## Selecting among crystals that contain cadmium by minimum direct gap

This section identifies which of 10 crystals that contain cadmium reaches a minimum direct gap of 0.13 eV to within 0.03 eV. Each candidate is calculated in turn with PW91 in Quantum ESPRESSO 7.5. Prior to these calculations, the structures were relaxed with PBEsol.

The mean atomic mass, known beforehand for all candidates, is given in the table below.

```
candidate    structure  mean atomic mass (u)
MgCdSeS            R3m                  61.9
Cd4HgS5         P6_3mc                  81.1
TiCdAs2            R3m                  77.5
Zn3Cd2S5           R3m                  58.1
Zn3Cd2Te5          R3m                 105.9
Zn3CdS4           P3m1                  54.6
Cd4HgTe3Se2       Imm2                 119.1
Cd3SeS2             Cm                  80.1
TiCdP2             R3m                  55.6
Mg3CdI2N2         Cmm2                  58.4
```

Earlier results for crystals that contain cadmium link a higher mean atomic mass to a smaller minimum direct gap in most cases, and the candidates are chosen accordingly.

We start with Cd3SeS2, which gives 0.87 eV. The value is too high. We therefore turn to Cd4HgTe3Se2, whose mean atomic mass is higher at 119.1 u, and obtain 0.15 eV. Cd4HgTe3Se2 meets the target with 0.15 eV, after two runs.